Screening crystals that contain chlorine for a target minimum direct gap

This section reports on a search among 8 crystals that contain chlorine for one with a minimum direct gap of 2.70 eV, with a tolerance of 0.10 eV. Each candidate is calculated in turn with LDA in Quantum ESPRESSO 7.5. Before the present calculations, r2SCAN had been used to relax the crystal structures. For all candidates the mean atomic mass is available in advance. The values are as follows.

```
candidate  structure  mean atomic mass (u)
Cs2PbCl6       Fm-3m                 76.19
CsClO3           R3m                 43.27
KClO3         P2_1/m                 24.51
Cs2SnCl6       Fm-3m                 66.36
YCl3          P6_3/m                 48.81
Li2HCl          R-3m                 12.58
BaCl2           Pnma                 69.41
Ca4Cl5F3       P-43m                 32.88
```

Earlier results for crystals that contain chlorine show that those with a higher mean atomic mass mostly have a smaller minimum direct gap, and this guides the choice of candidates. The first candidate is CsClO3, whose minimum direct gap comes out as 5.23 eV. As the value is too high, the search moved to a higher mean atomic mass, taking Cs2PbCl6 (76.19 u). The outcome was 1.23 eV. The last two results, taken on a straight line, point to a mean atomic mass of approximately 64.09 u. This is best matched among the remaining crystals by Cs2SnCl6, with 66.36 u. The result was 2.47 eV. Since the value falls short of the target, the next candidate was chosen with a lower mean atomic mass. This is YCl3, at 48.81 u, and the result was 3.80 eV. After four runs, the search is closed without a suitable crystal. The results obtained, read together with the guiding rule, place the required mean atomic mass between 48.81 u and 66.36 u. No untried candidate lies within these bounds. The nearest value recorded was 2.47 eV, for Cs2SnCl6.